# Locating the pressure that yields a desired minimum direct gap for Sr2MgWO6 (I4/m)

At which pressure does the minimum direct gap of Sr2MgWO6 (I4/m) reach 3.079 eV, within 0.010 eV? We answer this with PBE calculations in Quantum ESPRESSO. No setting other than 0, 5, 10 and 20 GPa can be sampled.

The first run, at 0 GPa, gives 3.024 eV. The opening run at the edge of the range produced a value that is too low. With one side excluded, the search continues at 10 GPa, which yields 3.130 eV. From a straight line through the last two runs, the target lies near 5.2 GPa. Running at the nearest setting, 5 GPa, yields 3.079 eV. No further adjustment is required, as this result meets the tolerance.